What strain along [001] under uniaxial stress brings the density of HfSiGe4N8 (C2/m) to 6.91 g/cm³, within 0.01 g/cm³? This was settled by calculations with PET-OMat-S, using UPET. Runs can only be carried out at the following settings: -2.25, -1.5, -0.75 and 0 %.

First, a run at 0 % was made, giving 6.85 g/cm³. Because the result so far was too low and stretching a crystal usually lowers its density, -0.75 % was chosen next. It gave 6.88 g/cm³. A linear estimate from the last two runs puts the target at about -1.50 %, so the nearest setting available, -1.5 %, was used next. It gave 6.91 g/cm³. This agrees with the target of 6.91 g/cm³ within the tolerance. In total, three runs were made.